## Search for the strain along [111] under uniaxial stress at which SiGe5N8 (F-43m) reaches a set minimum direct gap

At which strain along [111] under uniaxial stress does the minimum direct gap of SiGe5N8 (F-43m) come to 1.60 eV, within 0.02 eV? I settle this with PBEsol calculations in VASP 6.6.1. I can run the calculations only at the following settings: 0, +1.5, +3 and +4.5 %.

I begin with a run at 0 % and obtain 1.91 eV. I began at the extreme setting of the range. That result was above the target, which leaves only the settings on one side. With +1.5 % I get 1.82 eV.

The linear estimate from the last two runs is about +5.2 %. The closest setting is +4.5 %. It gives 1.60 eV. This is within the tolerance, so I stop here.